Matching a set shear modulus among crystals of space group P3m1

Among 9 crystals of space group P3m1, the search looks for a shear modulus of 20.07 GPa, within 4.00 GPa. Each candidate is calculated in turn with PET-OMat-S in UPET 0.3.1. For each candidate, the mean nearest-neighbour distance from earlier calculations is as follows.

```
candidate     mean nearest-neighbour distance (Å)
NbW3CN3                                      2.19
Ni5Ru3Si2Ge2                                 2.42
VMoAs2                                       2.52
ScAlIn2As4                                   2.60
AlGaIn6N8                                    2.03
Sc3Al2GaN6                                   1.98
VSi4C5                                       1.90
Al4Ni3Cu2Pt                                  2.41
Al2InSbAs2                                   2.54
```

Guide for crystals of space group P3m1, from earlier results: a larger mean nearest-neighbour distance mostly comes with a lower shear modulus. First: Al2InSbAs2, with a shear modulus of 29.60 GPa. Too high, so next is ScAlIn2As4, with its larger mean nearest-neighbour distance (2.60 Å). It comes out at 18.85 GPa. With this result the search is complete: this crystal meets 20.07 GPa.